## Worked solution: a target minimum direct gap among crystals of three elements

Question: which of these 11 crystals of three elements reaches a minimum direct gap of 0.81 eV, within 0.07 eV? I answer it by calculating candidates one by one with PBEsol+D3(BJ) in GPAW. I took the crystal structures from earlier relaxations with PBEsol. For every candidate the mean atomic mass is known beforehand:

| candidate | mean atomic mass (u) |
|---|---|
| AlInAs2 (R3m) | 72.91 |
| ZnGa2S4 (I-4) | 47.58 |
| AlAgS2 (I-42d) | 49.74 |
| Ga3AlN4 (Cm) | 36.52 |
| SiGeO4 (P2_12_12) | 27.45 |
| Cd3SeS2 (I-4m2) | 80.05 |
| Mg3TeC (Pm-3m) | 42.51 |
| Ag3AsO3 (R3c) | 63.79 |
| NaLiS2 (P6_3/mmc) | 23.51 |
| LiMgN (P4_2/mmc) | 15.08 |
| KHgSe (C2/m) | 106.22 |

I choose using a trend from earlier results for crystals of three elements: where the mean atomic mass is higher, the minimum direct gap is mostly smaller.

I begin with Mg3TeC and get a minimum direct gap of 0.91 eV. The value is too high, so the next candidate is ZnGa2S4, with a higher mean atomic mass of 47.58 u. It yields 2.37 eV. The result for ZnGa2S4 moved away from the target, against the rule of thumb. So the mean atomic mass is not all that counts, and I continue the search. To bring the value down I need a higher mean atomic mass, so I calculate KHgSe (106.22 u) and find 0.83 eV. This is the crystal I was looking for, found after three runs.